Calculations with PBEsol in the unnamed plane-wave code were used to find the biaxial strain in the (0001) plane that brings the in-plane stress of InGaZnO4 (R3m) to 3.71 GPa within 0.50 GPa. Within this data set, the setting takes the values -2, -1, +1 and +2 % only.

A first run was made at -1 %. It gives -2.86 GPa. The value obtained so far is too low, and more stretching needs more tensile stress. The search therefore moved to +2 %, where the result is 4.83 GPa. With the target between the values at -1 % and +2 %, the next setting is +1 %. The result is 2.55 GPa. The target of 3.71 GPa lies between the results for the neighbouring settings +1 % and +2 %, but neither is within the tolerance. The closest is +2 %, with 4.83 GPa. Linear interpolation between the two results reaches the target at about +1.5 %.